Goal: find one of 12 crystals that contain magnesium with a Young's modulus of 84.32 GPa, within 4.00 GPa. Candidates are calculated one by one with MACE-MPA-0 in MACE 0.3.16. For each candidate, the volume per atom is known from earlier calculations. The table shows these values.

```
candidate      structure  volume per atom (Å³)
MgHgO2              P3m1                 15.01
MgZn5Al3GaO12         Cm                 11.07
MgZnAlCuTe4          I-4                 30.25
Mg2Mn4SeS5          P3m1                 23.47
Mg3ZnTeS3           Amm2                 24.93
KYMgN2             P-4m2                 21.09
RbMgBO3         P6_3/mmc                 12.05
MgZn2Se3           P-3m1                 19.78
CaMgO2            Pmn2_1                 14.01
MgAlInO4             R3m                 11.54
Mg2ZnCdW4O16          C2                 12.00
MgZn2HgO4             Cm                 13.67
```

Among crystals that contain magnesium, a larger volume per atom mostly goes with a lower Young's modulus. Earlier results show this, and the search uses it.

First we calculate KYMgN2. The Young's modulus is 53.53 GPa.

Below the target, so we move to a smaller volume per atom. CaMgO2 has 14.01 Å³ and gives 86.68 GPa.

This is the crystal the search looked for.